Using rigid-ion Morse in LAMMPS 22 Jul 2025, we search for the biaxial strain in the (0001) plane at which the density of AlCuO2 (R-3m) lies within 0.020 g/cm³ of 5.052 g/cm³. We are restricted to the settings -2.4, -1.2, 0, +1.2 and +2.4 %, and no other runs can be performed.

Starting at +2.4 %, we find 4.946 g/cm³.

So far the value is too low. Since stretching a crystal usually lowers its density, the next setting should lie on the side that corrects this, and we therefore try +1.2 %, which gives 5.056 g/cm³.

At +1.2 % we obtain 5.056 g/cm³, within the tolerance of the target, and the search is complete after two runs.